The goal is a density of 11.75 g/cm³ for TaP (WC type), give or take 0.03 g/cm³. The question is what biaxial strain in the (0001) plane gets there. We use LDA calculations in SIESTA to find out. Runs were possible at a fixed set of settings only. These were -1.2, 0, +1.2 and +2.4 %.

We start at +1.2 %. The result is 11.42 g/cm³. The current value is too low. Here the physics helps, since stretching a crystal usually lowers its density. The next setting is therefore 0 %. It gives 11.59 g/cm³. Fitting a straight line to the last two runs gives about -1.1 %. So the next run is at -1.2 %. It gives 11.77 g/cm³. The value is within the tolerance. No further runs are needed.